# Candidate search for a given electronic permittivity among crystals that contain fluorine

Among 10 crystals that contain fluorine, one with an electronic permittivity of 2.0 ± 0.1 is sought. Each candidate is calculated in turn, using r2SCAN in the unnamed code. Previously calculated band gaps of the candidates are as follows.

```json
[
  {"candidate": "Cd2HF3 (Pn-3m)", "band gap (eV)": 3.34},
  {"candidate": "Tl2SiF6 (Fm-3m)", "band gap (eV)": 5.37},
  {"candidate": "La2HSeSF (P3m1)", "band gap (eV)": 2.32},
  {"candidate": "LaH2F (P6/mmm)", "band gap (eV)": 2.80},
  {"candidate": "RbZnF3 (cubic perovskite)", "band gap (eV)": 4.66},
  {"candidate": "RbBiF6 (R-3)", "band gap (eV)": 3.87},
  {"candidate": "CaLiF3 (cubic perovskite)", "band gap (eV)": 7.36},
  {"candidate": "NaLi3F4 (Pm-3m)", "band gap (eV)": 8.95},
  {"candidate": "BaZnF4 (Cmc2_1)", "band gap (eV)": 5.44},
  {"candidate": "Cs2SiF6 (Fm-3m)", "band gap (eV)": 8.09}
]
```

Among crystals that contain fluorine, a larger band gap mostly goes with a lower electronic permittivity, according to earlier results. The search uses this.

The search begins with RbZnF3, which gives 2.4. Above target. Tl2SiF6, whose band gap is larger at 5.37 eV, gives 2.5. Against the rule of thumb, Tl2SiF6 lies further from the target. So band gap does not decide alone. The search goes on. A candidate with a larger band gap should bring the value down. The next one is BaZnF4, whose band gap is 5.44 eV, and it gives 2.4. Too high. Next is Cs2SiF6, with the larger band gap of 8.09 eV, giving 2.0. This crystal satisfies the search for 2.0. Total: four runs.